In this exercise we ask at which strain along [001] under uniaxial stress the birefringence of C (diamond) reaches 0.0139, within 0.0080. We answer the question with PBE calculations in Quantum ESPRESSO. Keep in mind that runs are available only at 0, +1.5, +3 and +4.5 %, so the answer has to be one of these values.

The first calculation, at 0 %, yields 0.0000. Run one took an extreme setting and fell short. Settings on one side are all that is left. Trying +1.5 % gives 0.0394. Since 0 % and +1.5 % are neighbouring settings and neither of their results comes within the tolerance of the target, there is nothing left to try, even though the target of 0.0139 lies between them. We therefore record 0 %, with 0.0000, as the closest setting, and note that linear interpolation puts the target at about +0.5 %.